The question: at which strain along [001] under uniaxial stress does the uniaxial stress of AlAgSe2 (I-42d) reach 0.28 GPa, within 0.03 GPa? We answer it with WC calculations in GPAW 26.7.0. Runs are possible only at -1, -0.5, +0.5 and +1 %.

First run: +0.5 %. Result: 0.15 GPa.

We try +1 % next, because the value is too low and more stretching needs more tensile stress. The run gives 0.30 GPa.

This is within the tolerance. The search ends after two runs.

Between the runs, an interpolation puts exactly 0.28 GPa at about +0.933 %.